Our target is a volume per atom of 18.7 Å³ for TaSF2 (P4/mmm), within 0.1 Å³, and the setting to vary is the biaxial strain in the (001) plane. Each run is a PBEsol calculation in VASP. Any answer has to come from a short list, since runs are available at -1, 0, +1 and +2 % and nowhere in between.

At 0 %, the starting point, the result is 19.1 Å³.

At this point the value is too high. It is well established that stretching a crystal usually gives it more volume, so -1 % is the sensible next step. It gives 18.8 Å³. That is within the tolerance, so the search stops here.